To find which of 10 crystals of space group P-3m1 has a mean nearest-neighbour distance of 2.521 Å within 0.030 Å, calculations with r2SCAN in VASP 6.6.1 were carried out candidate by candidate.

For all candidates, the mean atomic mass is known in advance, as listed below.

| candidate | mean atomic mass (u) |
|---|---|
| SrHfB2C2 | 52 |
| MnCdSe2 | 81 |
| Ti4Mo2CN | 51 |
| Al2GaInSe6 | 71 |
| AlNi2 | 48 |
| Bi2SbS3 | 106 |
| SrCu2Sb2 | 92 |
| In3Pd2 | 111 |
| Ba2SrV3O9 | 44 |
| Li2ZrN2 | 27 |

The selection was guided by earlier results for crystals of space group P-3m1, in which a higher mean atomic mass is mostly accompanied by a larger mean nearest-neighbour distance.

First, MnCdSe2 was calculated, yielding a mean nearest-neighbour distance of 2.767 Å.

The target having been exceeded, SrHfB2C2 was chosen for its lower mean atomic mass of 52 u. Its calculation gave 2.028 Å.

By a linear estimate from the two latest results, the target corresponds to a mean atomic mass of about 71 u. The closest remaining candidate, Al2GaInSe6 at 71 u, yielded 2.521 Å.

This crystal was therefore identified as the one sought, after three runs.